Screening crystals of space group Pmm2 by volume per atom

Among 12 crystals of space group Pmm2, we looked for one with a volume per atom of 12.860 Å³, allowing 0.500 Å³, and evaluated the candidates one by one with r2SCAN+rVV10 in VASP 6.6.1. Below, each candidate is shown with its known mean atomic mass.

| candidate | mean atomic mass (u) |
|---|---|
| VWSi2 | 72.7 |
| GaIn3Sb4 | 112.7 |
| Nb3AlPtMo3 | 98.6 |
| Cr2SeI2O | 75.5 |
| Nb2WMoS8 | 60.2 |
| NbMoN2 | 54.2 |
| Cr2TeI2O | 83.6 |
| MgGe4SnO6 | 44.1 |
| SiPbC2 | 64.8 |
| TaSn2SbO6 | 63.6 |
| TiTaSn2O6 | 56.2 |
| InBSbAs | 80.6 |

The choice is guided by earlier results for crystals of space group Pmm2, in which a higher mean atomic mass mostly came with a larger volume per atom.

1. Starting with InBSbAs, we obtain 22.821 Å³.
2. Too high, so a lower mean atomic mass was needed next. NbMoN2, with a mean atomic mass of 54.2 u, yields 10.531 Å³.
3. Joining the last two results by a straight line suggests a mean atomic mass of roughly 59.2 u. The closest remaining candidate is Nb2WMoS8, at 60.2 u, which yields 18.581 Å³.
4. The last two results, taken on a straight line, call for a mean atomic mass near 55.9 u, and the best match remaining, TiTaSn2O6 with 56.2 u, gives 12.924 Å³.

That is close enough to the target, 12.860 Å³, and the search ends with this crystal after four runs.